## Search for the pressure that gives CaZrPd2Pb (Cmmm) a target density

The question is at which pressure the density of CaZrPd2Pb (Cmmm) reaches 8.999 g/cm³, within 0.020 g/cm³. Calculations with PET-OMAD-S in UPET answer it. Only the settings 0, 1, 2 and 3 GPa are available for runs.

The search starts at 0 GPa. The result is 8.882 g/cm³. The last result was too low. It follows from physics that pressure raises the density. The search accordingly proceeds to 1 GPa. The run gives 8.986 g/cm³. This matches the target of 8.999 g/cm³ closely enough. The search ends.